The question is which of 9 crystals that contain indium has an effective electron mass of 0.153 mₑ, within 0.020 mₑ. It is answered by calculating the effective electron mass of the candidates one by one, with revPBE in SIESTA 5.4.2. For the relaxation of the crystal structures, which was done before these calculations, PBE had been used. For each candidate, the minimum direct gap has been calculated before. The values are as follows.

```
candidate,minimum direct gap (eV)
Al4InSb5 (R3m),0.809
Zn2In2O5 (P6_3/mmc),0.937
Y2InBN4 (Cm),0.347
YSc2In2N5 (R3m),1.789
LaSc2In2N5 (R3m),1.296
YSc4InN6 (C2),1.484
Sc2AlIn2N5 (R3m),2.096
Sc2GaIn2N5 (R3m),1.665
Ba2TaInO6 (P4/mmm),1.983
```

For crystals that contain indium, the minimum direct gap and the effective electron mass have mostly risen together in earlier results: a larger minimum direct gap went with a larger effective electron mass. The next candidate is chosen on this basis.

The calculation is first made for YSc2In2N5, giving 0.551 mₑ. The result lies above the target. For this reason Al4InSb5 is taken next, as its minimum direct gap is smaller (0.809 eV). A value of 0.065 mₑ is obtained. A linear estimate from the last two results gives a minimum direct gap of about 0.986 eV for the target. Among those left, Zn2In2O5 is nearest with 0.937 eV. It gives 0.150 mₑ. The target, 0.153 mₑ, is met within the tolerance, so the search ends with this crystal after three runs.